This search runs through 10 films with (11-20) faces one at a time, calculating the ionisation energy with PBEsol in VASP 6.6.1, until one gives 4.66 eV within 0.10 eV.

Earlier calculations give the band gap of each candidate:

| candidate | crystal structure | film | band gap (eV) |
|---|---|---|---|
| MgZn2CdS4(11-20) | R3m | 5.9 Å | 2.4 |
| Zn2CdTe2Se(11-20) | P3m1 | 6.4 Å | 1.7 |
| CaMgTe2(11-20) | P3m1 | 11.8 Å | 2.4 |
| In3AsP2(11-20) | P3m1 | 10.5 Å | 0.9 |
| YScAl2N4(11-20) | R-3m | 4.7 Å | 0.4 |
| In5Sb3As2(11-20) | R3m | 9.0 Å | 0.8 |
| Al2InPN2(11-20) | P3m1 | 6.9 Å | 0.5 |
| CaAlAs(11-20) | P3m1 | 7.9 Å | 0.3 |
| MgAlGaO4(11-20) | R3m | 6.3 Å | 2.6 |
| CdPb3Te4(11-20) | R-3m | 6.7 Å | 0.3 |

Previous results on films with (11-20) faces indicate that the ionisation energy is mostly higher when the band gap is larger. This trend directs the search.

Run 1: CaMgTe2(11-20), with an ionisation energy of 5.32 eV. This is too high, so the next candidate has a smaller band gap: Zn2CdTe2Se(11-20), with 1.7 eV. It gives 5.40 eV. The result for Zn2CdTe2Se(11-20) moved away from the target, against the rule of thumb. The band gap alone does not decide the outcome. The search continues. Since the value is above the target, the search moves to a smaller band gap. In5Sb3As2(11-20), at 0.8 eV, yields 4.70 eV. This crystal is the one sought, and the search stops after three runs.